# Finding the pressure that gives HgPbTe2 (R-3m) a chosen volume per atom

The aim is to find the pressure that brings the volume per atom of HgPbTe2 (R-3m) to 28.66 Å³, to within 0.09 Å³. Each run is a calculation with PET-OMAD-S in UPET. Calculations are available only at 0, 1, 2 and 3 GPa.

The calculation at 0 GPa, the first in the series, gives 30.00 Å³.

The value found up to this point is too high. Pressure lowers the volume per atom, so the search moves to 1 GPa, where the result is 29.37 Å³.

A linear estimate from the two latest runs gives about 2.1 GPa. Running at 2 GPa, the closest available setting, yields 28.85 Å³.

The value came closer but not close enough, so the search continues further, at 3 GPa. It gives 28.38 Å³.

No available setting meets the target of 28.66 Å³. Its value lies between the results for the neighbouring settings 2 GPa and 3 GPa, but both miss the tolerance. The nearest is 2 GPa, at 28.85 Å³, and a linear interpolation places the target at about 2.4 GPa.